### The pressure that gives Li6BrF5 (P2/m) a chosen density

The question here is at which pressure the density of Li6BrF5 (P2/m) reaches 2.75 g/cm³, within 0.02 g/cm³. It is answered with PET-OMAD-S calculations in UPET. Calculations for this entry are available only at 0, 2, 4 and 6 GPa.

The first run, at 2 GPa, gives 2.90 g/cm³. So far the result is too high. It is known that pressure raises the density, so 0 GPa is the natural next step, and it gives 2.76 g/cm³. This meets the target of 2.75 g/cm³ within the tolerance, and the search is complete.